The goal was to find, among 10 crystals of space group I-4m2 that contain arsenic, a crystal with a Young's modulus of 77.5 GPa, give or take 2.0 GPa. Candidates were calculated one by one with MACE-MPA-0 in MACE. The table below shows the mean nearest-neighbour distance for every candidate, taken from earlier calculations.

```
candidate,mean nearest-neighbour distance (Å)
AlIn2As3,2.5859
AlIn2SbAs2,2.6256
In3As2P,2.6382
KFeNiAs2,2.5469
Al3Ga4As6P,2.4594
Ga3As2P,2.4404
Al3As2P,2.4319
CaCoPdAs2,2.6021
In5SbAs4,2.7067
Al3SbAs2,2.5160
```

The choice of candidates drew on a pattern seen earlier in crystals of space group I-4m2 that contain arsenic: where the mean nearest-neighbour distance was larger, the Young's modulus was mostly lower. KFeNiAs2 was calculated first. Its Young's modulus came to 51.9 GPa. The value was too low, pointing to a smaller mean nearest-neighbour distance. The next candidate, Al3As2P with 2.4319 Å, gave 99.2 GPa. Joining the last two results with a straight line suggested a mean nearest-neighbour distance near 2.4847 Å. Al3Ga4As6P, at 2.4594 Å, was the nearest remaining choice and gave 92.6 GPa. A linear estimate from the last two results pointed to a mean nearest-neighbour distance of roughly 2.5223 Å. The closest candidate left was Al3SbAs2 (2.5160 Å), which gave 77.2 GPa. With that result, the search had found its crystal after four runs.